We look for the biaxial strain in the (100) plane at which SrFeCO2 (P4/mmm) has a maximum atomic spin moment of 2.126 μB. A deviation of up to 0.020 μB is accepted. Each run is a PBEsol calculation with VASP 6.6.1. Only the settings -2.4, -1.2, 0, +1.2 and +2.4 % are available for runs.

At -1.2 %, the first calculation gives 1.907 μB. Too low so far. We do not yet know which way to move, so we test -2.4 %. This gives 1.790 μB. The last two runs suggest, by a straight line, a setting of about +1.0 %. The closest we can use is +1.2 %. It gives 2.064 μB. A straight line through the last two points hits the target near +2.0 %. Running at +2.4 %, the closest setting, gives 2.129 μB. This value is close enough to the target of 2.126 μB. The search took four runs.